# Finding the biaxial strain in its plane that gives TiSnS4 (single layer) a chosen mean nearest-neighbour distance

For TiSnS4 (single layer), the mean nearest-neighbour distance depends on biaxial strain in its plane. Which value gives 2.5047 Å, within 0.0020 Å? PBE calculations in SIESTA decide. Only a limited set of settings is available. It consists of 0, +1.2, +2.4 and +4.8 %.

The first run, at 0 %, gives 2.4992 Å. Our value is too low. Because stretching a crystal usually moves its atoms apart, the search moves toward +1.2 %. That run gives 2.5089 Å. Between 0 % and +1.2 % lies the target, 2.5047 Å. These two settings are neighbours. Yet neither result is within the tolerance. The nearer one is +1.2 %, giving 2.5089 Å. Drawing a straight line between them, the target is reached at about +0.7 %.